Selecting one of the crystals of four elements by its formation energy

Among 14 crystals of four elements, we look for one with a formation energy of -2.830 eV/atom within 0.100 eV/atom. The formation energy is calculated for one candidate at a time with MACE-MPA-0+D3(BJ) in MACE 0.3.16.

We list the volume per atom of the candidates in the table below. The values are taken from earlier calculations.

```
candidate	volume per atom (Å³)
Mn2CuSbSe4 (Cm)	23.4
Zn4Si3GeSb8 (P-4)	27.5
NaHSeO4 (P2_1/c)	13.3
PtSnSe2S2 (Pm)	21.8
BaYbPI (R3m)	33.2
Ba2TiSnO6 (P4/mmm)	13.6
ZrHf2GeO8 (Cm)	13.4
ZrGePb2O6 (Pmm2)	14.1
LaLuAl2O6 (I-42m)	10.4
CaAgPO4 (Cmcm)	13.0
Zn2Cd4SeS5 (P3m1)	23.8
SrLi2Nb2O7 (I4/mmm)	12.0
Sr2GaSbO6 (I4/m)	12.4
Ge2SnS4O2 (P1)	21.2
```

Earlier results for crystals of four elements show that those with a larger volume per atom mostly have a higher formation energy. This guides the choice among the candidates.

Starting with PtSnSe2S2, the result is -0.439 eV/atom.

This result is too high, so the next candidate should have a smaller volume per atom. It is LaLuAl2O6, with a volume per atom of 10.4 Å³, and gives -3.549 eV/atom.

A linear estimate gives a volume per atom of about 13.0 Å³. Among the remaining candidates, CaAgPO4 comes closest at 13.0 Å³. It gives -2.400 eV/atom.

Drawing a straight line through the last two results gives a volume per atom near 12.0 Å³. SrLi2Nb2O7, with a volume per atom of 12.0 Å³, is the nearest candidate left and yields -2.812 eV/atom.

This crystal is the one that was sought. Its value matches the target of -2.830 eV/atom within the tolerance.